For GaAlN2 (P-4m2), we look for the biaxial strain in the (001) plane that gives a minimum optical phonon frequency of 240.5 cm⁻¹ within 0.5 cm⁻¹. The minimum optical phonon frequency is calculated with MACE-MPA-0+D3(BJ), using MACE. For this question, the set of allowed settings is fixed: -2, -1, 0, +1 and +2 %.

Run 1 is at 0 % and gives 245.0 cm⁻¹. The value is above the target. With only one run we cannot tell which way to move, so we try −1 %. The result is 242.9 cm⁻¹. A straight line through the last two runs reaches the target at about −2.1 %. The nearest available setting is −2 %, and it gives 240.5 cm⁻¹. The result meets the target of 240.5 cm⁻¹ within the tolerance. The search stops here.